# Finding a crystal with a given density of states near the Fermi level among crystals that contain zirconium

Among 10 crystals that contain zirconium, I look for one whose density of states near the Fermi level is 0.30 states/eV per atom within 0.01 states/eV per atom. Each candidate gets its own r2SCAN+D3(BJ) calculation in VASP. Earlier calculations provide the volume per atom for all candidates, as follows.

```
candidate,volume per atom (Å³)
ZrTaSe4 (P-3m1),23.7
ZrHfTe2Se2 (P2/m),28.3
ZrTaSnSe6 (P3m1),24.5
ZrTeSe2 (Pm),25.9
ZrSnTe4 (P-3m1),31.9
ZrHfTeSe3 (P3m1),26.6
ZrMoS4 (Cm),19.7
ZrSnSe4 (P2/m),26.1
ZrTaSe4 (P2/m),23.5
ZrTaSe2S2 (Pm),22.2
```

In earlier results for crystals that contain zirconium, the density of states near the Fermi level mostly went down when the volume per atom went up. This guides the search.

The search begins with ZrTaSe4 (P2/m). Its density of states near the Fermi level is 0.37 states/eV per atom. That is too high, so I take a crystal with a larger volume per atom next: ZrTaSnSe6, whose volume per atom is 24.5 Å³. It gives 0.29 states/eV per atom. That matches the target of 0.30 states/eV per atom within the tolerance, and I stop after two runs.